Finding the pressure at which LaLuO3 (P3m1) reaches a chosen isotopically pure lattice thermal conductivity at 300 K

Using VASP with PBEsol, several runs were made to find the pressure at which LaLuO3 (P3m1) has an isotopically pure lattice thermal conductivity at 300 K of 7.04 W/(m K), allowing a difference of 0.30 W/(m K). It should be kept in mind that runs are possible only at 0, 3, 6 and 12 GPa.

Starting at 3 GPa, the calculated value is 6.04 W/(m K).
The value is below the target. Since a single run does not show the direction, a second run at 12 GPa is needed, and it gives 10.40 W/(m K).
A straight line through the last two runs reaches the target at about 5.1 GPa. The nearest setting available is 6 GPa, which gives 7.20 W/(m K).
This meets the target of 7.04 W/(m K) within the tolerance, and the search ends.